# Adjusting pressure to reach a target lattice parameter c in SrCaHf2O6 (P4/mmm)

Target for this search: a lattice parameter c of 8.11 Å for SrCaHf2O6 (P4/mmm), within 0.01 Å, set by choosing the pressure. The runs are done with optB88-vdW in CP2K. Runs are possible only at the following settings: 0, 2.5, 5 and 10 GPa.

A first run at 10 GPa comes out at 8.04 Å. The value so far is too low. Because pressure usually shortens the lattice parameters, the next run uses 5 GPa, which gives 8.11 Å. The search is complete after two runs, since the value meets the tolerance.